To identify a crystal with a band gap of 1.498 eV (tolerance 0.060 eV) among 8 crystals of space group P3m1, PW91 calculations were run in Elk for one candidate at a time. Prior to these calculations, the structures were relaxed with PBE. The mean atomic mass was already known for every candidate and is listed below.

```json
[
  {"candidate": "AlBP2", "mean atomic mass (u)": 24.93},
  {"candidate": "GaAlP2", "mean atomic mass (u)": 39.66},
  {"candidate": "Al2GaAs2P", "mean atomic mass (u)": 50.75},
  {"candidate": "AlInP2", "mean atomic mass (u)": 50.94},
  {"candidate": "Al2GaP3", "mean atomic mass (u)": 36.10},
  {"candidate": "Al2GaSbAs2", "mean atomic mass (u)": 65.88},
  {"candidate": "In2SbAs", "mean atomic mass (u)": 106.58},
  {"candidate": "Al2GaSb3", "mean atomic mass (u)": 81.49}
]
```

For crystals of space group P3m1, previous results indicated that a higher mean atomic mass was mostly accompanied by a smaller band gap. This trend was used to choose the next candidate. The search began with In2SbAs, which gave 0.000 eV. As the last result was too low, the search moved to a lower mean atomic mass and took Al2GaAs2P (50.75 u), giving 1.171 eV. The straight line through the previous two results reached the target at a mean atomic mass of about 35.16 u. Among those left, Al2GaP3 was nearest, at 36.10 u, and its result was 1.615 eV. Fitting a straight line to the last two points gave a mean atomic mass of roughly 39.96 u for the target. The candidate nearest to this, GaAlP2 (39.66 u), gave 1.508 eV. With this result, the crystal that was looked for had been found.